### Matching a wanted mean nearest-neighbour distance among crystals of space group R3m

The task is to find, among 13 crystals of space group R3m, one with a mean nearest-neighbour distance of 2.8203 Å within 0.0300 Å. The mean nearest-neighbour distance is calculated with PBE+D3(BJ) in VASP, candidate by candidate. The mean atomic mass is available for all candidates:

```
candidate   mean atomic mass (u)
BiAsTe2S                  114.23
Hg2SbBr                   150.71
Bi7SbTe12                 155.79
ScSb3Te5S                 108.03
Hf2BrN2Cl                  83.39
GaInS2                     62.17
Tl2GePbTe2                157.30
YAgTeSe                   100.84
AlInSbN                    69.39
SiPbAs2                    96.28
NiBrCl                     58.02
AlAuSeO                    79.73
InBPN                      42.65
```

Earlier results for crystals of space group R3m show that those with a higher mean atomic mass mostly have a larger mean nearest-neighbour distance. This guides the choice.

The first calculation, for AlAuSeO, gives 2.3004 Å.

The value falls short, so we choose a higher mean atomic mass. Hg2SbBr, with 150.71 u, gives 2.8049 Å.

This crystal fits the target within tolerance, so the search stops here.